Task: find which of 10 crystals of space group C2/m has an effective hole mass of 2.03 mₑ, within 0.06 mₑ. The effective hole mass is calculated for one candidate at a time with PBEsol in SIESTA 5.4.2. Structure relaxation was done separately, with r2SCAN.

The band gap of every candidate is known from earlier calculations and is listed below.

| candidate | band gap (eV) |
|---|---|
| Mg4Zn3O7 | 2.3 |
| Mg4Zn2CdO7 | 1.6 |
| YAl4N5 | 1.7 |
| La2AlBiO6 | 2.4 |
| La2LuAlO6 | 3.7 |
| CdSn2O3 | 1.1 |
| Hf2N2O | 1.9 |
| YSc4InN6 | 0.7 |
| TiO2 | 2.7 |
| La2YAlO6 | 3.9 |

For crystals of space group C2/m, the effective hole mass is mostly larger where the band gap is larger, according to earlier results. The next candidate is chosen on this basis.

Starting with YSc4InN6, the result is 0.45 mₑ.

Next, with a larger band gap: La2AlBiO6 (2.4 eV), giving 2.02 mₑ.

With this crystal the target 2.03 mₑ is met, and the search ends after two runs.